Calculations with PBEsol in GPAW were performed for one candidate at a time, in order to identify among 10 crystals that contain arsenic one whose shear modulus is 126.99 GPa, within 3.00 GPa.

The volume per atom of each candidate, as known from earlier calculations, is listed in the following table.

```
candidate              volume per atom (Å³)
AlGaSbAs (I2_12_12_1)                25.748
Al2GaSbAs2 (Imm2)                    24.806
Li4Mg4BiAs3 (P-43m)                  20.959
Mg2Ge2SbAs2P (C2)                    25.357
AlAs (Pa-3)                          20.982
NbAs2 (C2/m)                         17.698
Li3As (Fm-3m)                        14.300
In2AsP (R3m)                         26.630
GaAs (wurtzite)                      23.013
OsAs2 (Pnnm)                         16.817
```

For crystals that contain arsenic, earlier results indicate that the shear modulus is mostly lower where the volume per atom is larger. This was taken into account when the candidates were chosen.

The first candidate is GaAs, whose shear modulus was calculated as 40.99 GPa. A crystal with a smaller volume per atom was needed after this low value, and OsAs2, at 16.817 Å³, was calculated, giving 128.68 GPa. This crystal is thus the one that was looked for, and no further candidates were calculated.